### Search for the strain along [0001] under uniaxial stress that yields a specified mean nearest-neighbour distance in SiGe (P-3m1)

Calculations with Tersoff, performed in LAMMPS 22 Jul 2025, are used to find the strain along [0001] under uniaxial stress that brings the mean nearest-neighbour distance of SiGe (P-3m1) to 2.372 Å within 0.002 Å. Runs can be carried out at -4.5, -3, -1.5 and 0 % and at no other settings.

The search is started at 0 %, which yields 2.387 Å.

It is known that stretching a crystal usually moves its atoms apart. With the value so far too high, -1.5 % was therefore calculated next, giving 2.373 Å. This result meets the target within the tolerance. The search was accordingly concluded, two runs having been made in all.